# Finding the biaxial strain in its plane that gives BiSbTeSe2 (single layer) a target minimum direct gap

We search for the biaxial strain in its plane at which the minimum direct gap of BiSbTeSe2 (single layer) reaches 1.074 eV within 0.009 eV, computing each run with PW91 in FLEUR. The crystal structures stem from an earlier relaxation with PBE. Runs are possible only at 0, +1, +2 and +3 %, and the search therefore stays within this set.

Starting at 0 %, we find 1.187 eV. With the first setting at the edge of the range and its value too high, the search has only one direction to go. It proceeds to +2 %, which gives 1.093 eV. Not far enough yet. The next run goes on to +3 % and returns 1.049 eV. Between the adjacent settings +2 % and +3 % the result passes the target of 1.074 eV, but neither value is close enough. The best available is +2 %, which gives 1.093 eV. A linear estimate puts the target at about +2.4 %.